## Biaxial strain in the (001) plane and the volume per atom of BaTiO3 (cubic perovskite)

In this example, runs with PET-OMAD-S in UPET are made at different settings of biaxial strain in the (001) plane until the volume per atom of BaTiO3 (cubic perovskite) lies within 0.030 Å³ of 12.906 Å³. For this question, the available settings are 0, +1, +2 and +3 % only.

The first run, at 0 %, gives 12.556 Å³. The current value is too low, and stretching a crystal usually gives it more volume. Accordingly, +1 % is chosen next. It gives 12.720 Å³.

A linear estimate gives about +2.1 %. The next run uses the nearest available setting, +2 %, and yields 12.890 Å³. This is within the tolerance, so the search ends.